## Screening sheets that contain molybdenum for ionisation energy

Calculations with r2SCAN in the unnamed code, done one candidate at a time, are used to find which of 8 sheets that contain molybdenum has an ionisation energy of 5.43 eV within 0.04 eV. Each candidate's mean nearest-neighbour distance, taken from earlier calculations, is shown in the following table.

| candidate | mean nearest-neighbour distance (Å) |
|---|---|
| MoS2 | 2.406 |
| WMoS4 | 2.404 |
| MoTeSe | 2.610 |
| MoTe2 | 2.726 |
| Ti2W2MoS10 | 2.401 |
| MoSe2 | 2.531 |
| WMoSe4 | 2.541 |
| MoTe4Br | 2.757 |

Within sheets that contain molybdenum, earlier results link a larger mean nearest-neighbour distance to a lower ionisation energy in most cases, which guides the choice of candidates.

For MoTeSe, the first candidate, the calculation gives 5.20 eV. With the result too low, WMoSe4 is chosen for its smaller mean nearest-neighbour distance of 2.541 Å. It returns 5.45 eV. With this result, the crystal sought has been found, and the search stops after two runs.